**Searching crystals that contain gallium for a target bulk modulus**

Task: find which of 10 crystals that contain gallium has a bulk modulus of 237 GPa within 3 GPa, calculating the bulk modulus with PET-MAD-S 1.6 in UPET for one candidate at a time. Known volumes per atom of the candidates, from earlier calculations:

| candidate | structure | volume per atom (Å³) |
|---|---|---|
| GaAg2BS4 | I-4 | 18.8 |
| Ga2Pd | I4/mcm | 16.1 |
| GaP | WC type | 17.4 |
| GaIn2Se3 | Immm | 23.9 |
| CaGa2Sb2 | R-3m | 28.0 |
| Al3Ga3As2N4 | P3m1 | 14.1 |
| Ga6SbAs5 | P31m | 23.8 |
| Ga3InN4 | Pm-3m | 10.3 |
| AlGaSbP | R3m | 24.5 |
| LuAl2GaS6 | R3 | 19.1 |

Among crystals that contain gallium, a larger volume per atom has mostly gone with a lower bulk modulus in earlier results, and the choice follows this.

First: AlGaSbP, giving 62 GPa. Too low. Next is Ga3InN4, whose volume per atom is smaller (10.3 Å³). Result: 235 GPa. This crystal is therefore the answer, found after two runs.